## Search for a target maximum zone-centre phonon frequency without LO shift among crystals with the Heusler structure that contain nickel

The aim was to find which of 8 crystals with the Heusler structure that contain nickel has a maximum zone-centre phonon frequency without LO shift of 319.66 cm⁻¹, within 5.00 cm⁻¹. Candidates were calculated one after another using LDA in GPAW.

Earlier calculations provide the volume per atom for every candidate. These values are given in the following table.

```json
[
  {"candidate": "HfGaNi2", "volume per atom (Å³)": 13.13},
  {"candidate": "AlGaNi2", "volume per atom (Å³)": 11.46},
  {"candidate": "Al2NiCu", "volume per atom (Å³)": 11.87},
  {"candidate": "TaGaNi2", "volume per atom (Å³)": 12.54},
  {"candidate": "AlNi2Ag", "volume per atom (Å³)": 12.23},
  {"candidate": "Al2NiMo", "volume per atom (Å³)": 13.01},
  {"candidate": "TiGaNi2", "volume per atom (Å³)": 11.92},
  {"candidate": "Ni2AgSn", "volume per atom (Å³)": 13.61}
]
```

Earlier results for crystals with the Heusler structure that contain nickel show that those with a larger volume per atom mostly have a lower maximum zone-centre phonon frequency without LO shift. This trend guides the choice of candidates.

The first calculation, for Ni2AgSn, gave 216.01 cm⁻¹.

With the result below the target, we turned to AlNi2Ag, whose volume per atom of 12.23 Å³ is smaller. It yielded 282.91 cm⁻¹.

A straight line through the last two results puts the target at a volume per atom of about 11.47 Å³. Of the remaining candidates, AlGaNi2 comes nearest, at 11.46 Å³, and it gave 318.04 cm⁻¹.

It is therefore the crystal that was looked for. The search required three runs.